Si (P6_3/mmc) with the biaxial strain in the (0001) plane varied to match a required minimum direct gap

The exercise asked at which biaxial strain in the (0001) plane the minimum direct gap of Si (P6_3/mmc) reached 0.543 eV, within 0.030 eV. Calculations with LDA in the unnamed plane-wave code were used to answer it. Calculations were limited to the settings 0, +1.2, +2.4 and +3.6 %.

At 0 %, the first calculation gave 0.986 eV. With the first run at the end of the available range and its result too high, every remaining candidate lay on one side. We took +2.4 % next and obtained 0.559 eV. The search was finished after two runs: at +2.4 %, the value came to 0.559 eV.